The aim is to find, among 10 crystals of four elements, one with a band gap of 3.035 eV to within 0.100 eV. Candidates are calculated one after another using r2SCAN in VASP. Each candidate's mean nearest-neighbour distance, from earlier calculations, appears in the table below.

| candidate | mean nearest-neighbour distance (Å) |
|---|---|
| Zr2TiPb3O9 (Cmmm) | 2.1174 |
| Ta3Cr3W2N4 (P4mm) | 2.1157 |
| Ti2AlMoC2 (P6_3mc) | 2.2173 |
| AlIn2SbAs2 (I-4m2) | 2.6048 |
| La2NiSnO6 (P4/mmm) | 2.1246 |
| Si2Ge2SnC (I-4m2) | 2.2543 |
| Li3PdRu3O8 (R-3m) | 2.0625 |
| Zr2HfSiO8 (C2/m) | 1.9136 |
| SrMgC2O6 (Pmc2_1) | 1.4895 |
| ZnHg8Te6S3 (P31m) | 2.6515 |

Among crystals of four elements, a larger mean nearest-neighbour distance has mostly gone with a smaller band gap in earlier results. The choice of candidate follows this.

For the first candidate, ZnHg8Te6S3, the band gap comes out as 0.000 eV. A smaller mean nearest-neighbour distance is needed after this low result, and Ta3Cr3W2N4, at 2.1157 Å, is calculated next, giving 0.000 eV. Because the last result is too low, SrMgC2O6 is chosen next for its smaller mean nearest-neighbour distance, 1.4895 Å. It yields 5.002 eV. Too high a result leads to Zr2HfSiO8, a candidate with a larger mean nearest-neighbour distance (1.9136 Å). The calculation gives 3.053 eV. Zr2HfSiO8 meets the target with 3.053 eV, after four runs.